We sought the pressure at which the band gap of SiPbS4 (I-4) reached 0.34 eV to within 0.06 eV, using PBE+D3 calculations in ABINIT. The geometries used here came from an earlier relaxation with PBEsol. Only the settings 0, 1.5, 3 and 6 GPa were accessible to the calculations.

A first run at 0 GPa gave 0.85 eV.

With the first run at one end of the range and its value too high, the remaining settings all lay on one side. We ran 1.5 GPa next and obtained 0.62 eV.

A straight line through the last two runs reached the target at about 3.3 GPa. The nearest available setting was 3 GPa, which gave 0.47 eV.

Moving further in the same direction, we ran at 6 GPa and obtained 0.18 eV.

The search ended without a match. 3 GPa and 6 GPa were adjacent settings whose results bracketed 0.34 eV, yet both fell outside the tolerance. 3 GPa came closest with 0.47 eV. Linear interpolation put the target at roughly 4.3 GPa.